For Ti (hcp), we search for the pressure that gives a density of 5.2 g/cm³ within 0.1 g/cm³. The calculations use SCAN in VASP 6.6.1. Calculations are possible at 0, 5, 10 and 15 GPa and at no intermediate or further settings.

Our first run uses 0 GPa and returns 4.7 g/cm³. So far the result is too low, and pressure raises the density. The search therefore continues with 10 GPa and obtains 5.0 g/cm³.

A straight line through the two latest results crosses the target near 16.7 GPa. We therefore calculate at 15 GPa, the nearest setting, and get 5.2 g/cm³. With this value inside the tolerance, no further run is needed.